This search covers 11 crystals that contain tungsten. The target electronic permittivity is 5.06, with a tolerance of 0.10. One candidate at a time is calculated with PBEsol, using the unnamed code. Earlier calculations give the minimum direct gap of each candidate. The table lists them.

| candidate | structure | minimum direct gap (eV) |
|---|---|---|
| Na2WO4 | spinel | 4.98 |
| WTeO6 | R-3 | 2.40 |
| WPb2O5 | C2/m | 3.11 |
| Ca2ZnWO6 | I4/m | 3.03 |
| Sr2ZnWO6 | I4/m | 3.23 |
| WSnO5 | Pmc2_1 | 1.65 |
| Ba2ZnWO6 | Fm-3m | 3.15 |
| ScInW2O8 | P-3m1 | 3.30 |
| BaWS4 | I4_1/a | 1.46 |
| BaWO4 | I4_1/a | 4.75 |
| WN2 | P-6m2 | 1.41 |

Among crystals that contain tungsten, a larger minimum direct gap mostly goes with a lower electronic permittivity. Earlier results show this. We use it to choose the next candidate. BaWO4 is the first candidate. It gives an electronic permittivity of 3.55. The result is too low. The search moves to a smaller minimum direct gap. The next candidate is ScInW2O8, at 3.30 eV. It yields 3.66. The value is too low. We therefore choose a crystal with a smaller minimum direct gap. That crystal is Ca2ZnWO6, with 3.03 eV. It gives 4.97. This value is close enough to 5.06. The search is complete after three runs.